For Ge2Pb3Te5 (R-3m), I searched for the biaxial strain in the (10-10) plane that gives a density of 7.821 g/cm³ within 0.020 g/cm³, using PBEsol in VASP 6.6.1. Only -2, -1, 0, +1 and +2 % can be run, and nothing in between.

First run, at +2 %: 7.552 g/cm³. The value so far is too low. Since stretching a crystal usually lowers its density, the next setting to try is +1 %, which gives 7.639 g/cm³. A straight line through the last two runs hits the target at about -1.1 %. The nearest available setting is -1 %, which gives 7.820 g/cm³. That is close enough to 7.821 g/cm³ to be within the tolerance, so no further runs are needed.

The full list of runs, in order of execution:

| strain (%) | density (g/cm³) |
|---|---|
| 2 | 7.552 |
| 1 | 7.639 |
| -1 | 7.820 |